The biaxial strain in the (010) plane at which Ga3InSb2As2 (Amm2) reaches a given volume per atom

Using PET-OMat-S in UPET 0.3.1, we look for the biaxial strain in the (010) plane that gives Ga3InSb2As2 (Amm2) a volume per atom of 28.973 Å³, within 0.100 Å³. We are restricted to the settings 0, +1.5, +3 and +4.5 %, since these are the only ones for which calculations can be run.

At 0 %, the starting point, the result is 28.396 Å³. It helps here to recall that stretching a crystal usually gives it more volume. The value obtained so far is too low, so the next run uses +3 %, on the side this indicates, and yields 29.681 Å³.

Drawing a straight line through the last two results, we expect the target at about +1.3 %. The closest setting we can use is +1.5 %. It gives 29.021 Å³. With this result inside the tolerance, the search is complete. It took three runs.

All runs discussed so far are collected in the following table, in the order in which they were carried out.

```
strain (%)  volume per atom (Å³)
0                         28.396
3                         29.681
1.5                       29.021
```